### Finding the share of Mo replaced by Nb that gives MoS2 (P6_3/mmc) a chosen volume per atom

Using r2SCAN+D3(BJ) in the unnamed code, we search for the share of Mo replaced by Nb that gives MoS2 (P6_3/mmc) a volume per atom of 18.384 Å³, within 0.100 Å³. At settings other than 0, 25, 50, 75 and 100 %, no runs could be done.

A first run at 50 % results in 18.673 Å³. The value is too high. Since a single run does not show the direction, a second run follows at 75 %, giving 19.150 Å³. The last two runs give a linear estimate of about 35 %. The nearest setting to this is 25 %, where the result is 18.186 Å³. Both 25 % and 50 % miss the target of 18.384 Å³, one from above and one from below, and no setting lies between them. The closer one is 25 %, which gave 18.186 Å³. Drawing a straight line between the two results gives about 35 % for the target.

The complete set of runs, in the order in which they were made, is shown in the table below.

```
share replaced (%)	volume per atom (Å³)
50	18.673
75	19.150
25	18.186
```